**Density of states near the Fermi level screening across films that contain nickel**

Question: which of 12 films that contain nickel has a density of states near the Fermi level of 0.47 states/eV per atom, within 0.05 states/eV per atom? Density of states near the Fermi level was calculated one candidate at a time with PBEsol in Quantum ESPRESSO. Each candidate already has a calculated mean nearest-neighbour distance from earlier work. These are the values:

\begin{tabular}{lrrr}
\hline
candidate & crystal structure & film & mean nearest-neighbour distance (Å) \\
\hline
MnNiAs2(11-20) & – & 7 Å, Mn at the surface & 2.3853 \\
Fe2Ni3Pt3(111) & – & 8 Å, Pt at the surface & 2.4539 \\
NiCuRu2(11-20) & R-3m & 3.9 Å & 2.4187 \\
Ni2Si(100) & Pnma & 4.9 Å & 2.2837 \\
ZrNiSi2(100) & Pmn2\_1 & 7.7 Å & 2.4076 \\
GaNi2Sb(100) & Pmn2\_1 & 5.5 Å & 2.3978 \\
In2Ni3Au(100) & I4mm & 5.8 Å & 2.4838 \\
NiRh2Si2(0001) & – & 10 Å, Ni at the surface & 2.3466 \\
NiCu2Ag(100) & I-4m2 & 5.5 Å & 2.5347 \\
NiPt(110) & P4/mmm & 7.6 Å & 2.5553 \\
NiSi2(111) & fluorite & 6.2 Å & 2.3053 \\
FeCoNi2(110) & Pmmm & 6.0 Å & 2.3993 \\
\hline
\end{tabular}

Earlier results for films that contain nickel show that those with a larger mean nearest-neighbour distance mostly have a higher density of states near the Fermi level. That guides the choice here.

The calculated density of states near the Fermi level of GaNi2Sb(100), the first candidate, is 0.67 states/eV per atom. That is above target. Next is MnNiAs2(11-20), with a smaller mean nearest-neighbour distance of 2.3853 Å. Result: 0.67 states/eV per atom. The result is too high. NiSi2(111), whose mean nearest-neighbour distance is 2.3053 Å and so smaller, gives 0.44 states/eV per atom. That is close enough to 0.47 states/eV per atom to be within the tolerance, so this crystal is the one sought.